# Crystals that contain aluminium screened for a given formation energy

This page records a search among 12 crystals that contain aluminium for a formation energy of -2.5724 eV/atom, within 0.0900 eV/atom. Each candidate is calculated in turn with MACE-MPA-0 in MACE.

From earlier calculations, the following values of volume per atom are available for the candidates:

\begin{tabular}{lr}
\hline
candidate & volume per atom (Å³) \\
\hline
Ce2AlBiO6 (P4/mmm) & 13.97 \\
Al6Au5Pd (C2/m) & 16.97 \\
Zr4AlN3 (P6\_3/mmc) & 14.39 \\
Al6Ni (R-3m) & 15.36 \\
AlGaIn4As6 (Cm) & 27.59 \\
Al3CoAg2 (P3m1) & 15.23 \\
Sc2AlGa3P3N3 (Cm) & 16.17 \\
Al3CoAu (P3m1) & 15.38 \\
Al4Ga2As5P (Cm) & 23.13 \\
Mg2Al2GaInO8 (Pm) & 10.99 \\
Al4CoCu (I422) & 14.21 \\
TiAlRhIr (P4mm) & 14.29 \\
\hline
\end{tabular}

For crystals that contain aluminium, earlier results indicate that the formation energy is mostly higher when the volume per atom is larger. This trend was applied when selecting candidates.

The first candidate is Al4CoCu, for which -0.3163 eV/atom is obtained. Too high a value is found, so the search moves to a smaller volume per atom. For Mg2Al2GaInO8, with 10.99 Å³, -2.5785 eV/atom is obtained. The search is complete at this point. The crystal sought is this one, found after two runs.